# Selecting among sheets that contain selenium by interlayer binding energy

This memo describes a search among 12 sheets that contain selenium for a crystal whose interlayer binding energy is 0.28 J/m², within 0.01 J/m². Each candidate is calculated in turn with rev-vdW-DF2 in Quantum ESPRESSO. The table below lists the layer spacing of every candidate, taken from earlier calculations.

| candidate | form | layer spacing (Å) |
|---|---|---|
| WSe2 | parallel, Se over a hollow | 6.590 |
| In2SeS | parallel, S over Se | 9.037 |
| MoSeS | turned 180°, S over a hollow | 6.421 |
| HgGeSe2 | parallel, Se over Se | 8.374 |
| MoTeSe | turned 180°, Te over Se | 7.425 |
| GaInSe2 | parallel, Se over Se | 8.944 |
| GeSe | turned 180°, Ge over Ge | 4.470 |
| PbSe | turned 180°, Pb over Pb | 4.432 |
| GaSe | parallel, Se over Se | 8.687 |
| HfSeS | parallel, Se over S | 6.607 |
| SnSeS | turned 180°, Se over Se | 6.000 |
| MoSe2 | parallel, Se over Se | 7.168 |

Earlier results for sheets that contain selenium show that those with a larger layer spacing mostly have a lower interlayer binding energy. This guides the choice of candidates.

First, GaInSe2 is calculated, giving 0.16 J/m².

This is too low, so the next candidate has a smaller layer spacing: SnSeS, whose layer spacing is 6.000 Å. It gives 0.27 J/m².

With this result, the search for a crystal near 0.28 J/m² is complete.